Question: at which biaxial strain in the (001) plane does the maximum zone-centre phonon frequency without LO shift of TiN (rock salt) reach 600.0 cm⁻¹, within 6.0 cm⁻¹? Calculations with MEAM in LAMMPS are used to find out. We can set up runs at -4.5, -3, -1.5 and 0 % and at no other setting.

Starting at 0 %, the calculation gives 473.3 cm⁻¹. First run used the outermost setting, and the value was too low. That leaves settings on one side only. Next: −1.5 %, which gives 513.5 cm⁻¹. Drawing a straight line through the two latest results points to roughly −4.7 %. At −4.5 %, the nearest setting, the value is 599.0 cm⁻¹. That is within the tolerance of the target, so the search stops here.